Screening films that contain strontium for a prescribed minimum direct gap

Among 13 films that contain strontium, we seek one with a minimum direct gap of 3.09 eV within 0.20 eV. The minimum direct gap is calculated for one candidate at a time with PBEsol in the unnamed plane-wave code. Earlier calculations provide the mean nearest-neighbour distance for every candidate, as summarised in the following table.

| candidate | crystal structure | film | mean nearest-neighbour distance (Å) |
|---|---|---|---|
| Sr2SeO3(100) | – | 10 Å, Se at the surface | 1.954 |
| SrGeF6(110) | Fm-3m | 14.9 Å | 1.876 |
| SrW2O6(010) | C2/m | 8.8 Å | 1.918 |
| SrBiIO2(100) | Cmcm | 5.9 Å | 2.434 |
| SrF2(110) | fluorite | 4.1 Å | 2.353 |
| SrTiO3(100) | I4/mcm | 5.5 Å | 1.954 |
| Sr3Al2O6(101) | I4/mmm | 7.4 Å | 2.011 |
| SrSO3(010) | P2_1/m | 13.1 Å | 1.739 |
| Sr2ZnAsP(110) | Cmc2_1 | 12.2 Å | 2.613 |
| SrCaSb(100) | I4/mmm | 4.8 Å | 3.181 |
| SrCa4O5(010) | C2/m | 6.8 Å | 2.229 |
| KSrCO3F(11-20) | P-6m2 | 5.2 Å | 1.822 |
| Sr5TeSe4(001) | I4/m | 12.6 Å | 3.079 |

The choice of the next candidate is informed by earlier results for films that contain strontium, in which the minimum direct gap tends to be smaller where the mean nearest-neighbour distance is larger.

1. We begin with SrCa4O5(010), for which the minimum direct gap comes out as 2.27 eV.
2. This result is too low, so a crystal with a smaller mean nearest-neighbour distance is chosen next: Sr3Al2O6(101), with a mean nearest-neighbour distance of 2.011 Å. It gives 3.08 eV.

This identifies the crystal sought, and no further candidates need to be examined.